The aim was to find which of 9 crystals of space group P3m1 had a density of 3.24 g/cm³, within 0.10 g/cm³. The density was calculated with rVV10 in Quantum ESPRESSO 7.5 for one candidate at a time. For all candidates, the mean atomic mass was available beforehand. The values are listed below.

<table>
<tr><th>candidate</th><th>mean atomic mass (u)</th></tr>
<tr><td>Zn2SeS</td><td>60</td></tr>
<tr><td>SiC3</td><td>16</td></tr>
<tr><td>ScGe2SbTe5</td><td>106</td></tr>
<tr><td>ScGeSnSbTe5</td><td>111</td></tr>
<tr><td>NbGaN2</td><td>48</td></tr>
<tr><td>SrSiP2</td><td>44</td></tr>
<tr><td>Mo2Te3S</td><td>101</td></tr>
<tr><td>AlGa2As3</td><td>65</td></tr>
<tr><td>W2Se3S</td><td>106</td></tr>
</table>

In earlier results for crystals of space group P3m1, crystals whose mean atomic mass was higher mostly also had a higher density. Candidates were chosen with this in mind.

The search began with NbGaN2, which gave a density of 6.07 g/cm³.

Being too high, the result led to the choice of SiC3, a crystal with a lower mean atomic mass of 16 u, which yielded 3.20 g/cm³.

The crystal was therefore the one sought, and the search concluded.